The question is at which thickness of a film with (110) faces the mean nearest-neighbour distance of BP (zinc blende) reaches 1.9339 Å, within 0.0010 Å. We answer it with PBE calculations in the unnamed code. The available runs are at 6.4, 8, 9.6 and 11.3 Å only.

Starting from 11.3 Å, we obtain 1.9392 Å. The first run used an end of the available range and gave a value above the target. Only settings on one side remain, so 8 Å is run next. It gives 1.9293 Å.

Since 8 Å and 11.3 Å bracket the target, the next run is at 9.6 Å, between them: 1.9335 Å. The result matches 1.9339 Å within the tolerance, which ends the search after three runs.